## Determination of the biaxial strain in the (0001) plane that yields a target quasiparticle mass enhancement in CrB2 (P6/mmm)

For CrB2 (P6/mmm), the biaxial strain in the (0001) plane is sought at which the quasiparticle mass enhancement comes to 1.723, with a tolerance of 0.020. The runs are PBEsol+DMFT calculations performed in w2dynamics. The calculations were performed on structures relaxed beforehand with PBEsol. The calculations assume a paramagnet at 600 K. The available runs are restricted to -1.5, 0, +1.5 and +3 %, and no intermediate settings can be computed.

The first run, at 0 %, gives 2.000. This exceeds the target. To establish which way the value changes, a second run is made at +3 %, with the result 1.667.

The results at 0 % and +3 % lie on opposite sides of the target. At +1.5 %, between these two settings, the value is 1.724. This meets the target: at +1.5 % the value is 1.724, after three runs in total.